I want to find the pressure at which Ca2ScNbO6 (P4/mmm) has a band gap of 1.386 eV, within 0.004 eV. For this I use PBEsol in Quantum ESPRESSO. I can only run the calculation at 0, 1.5, 3 and 4.5 GPa, so I will restrict the search to these settings.

Starting at 0 GPa, I find 1.416 eV. My first run used a setting at one end of the range, and the value came out too high. That leaves settings on one side only, so I try 3 GPa next, which gives 1.361 eV. The linear estimate from the last two runs is about 1.6 GPa. The nearest setting I can use is 1.5 GPa, and there I obtain 1.388 eV. This is near enough to 1.386 eV, and the search is finished.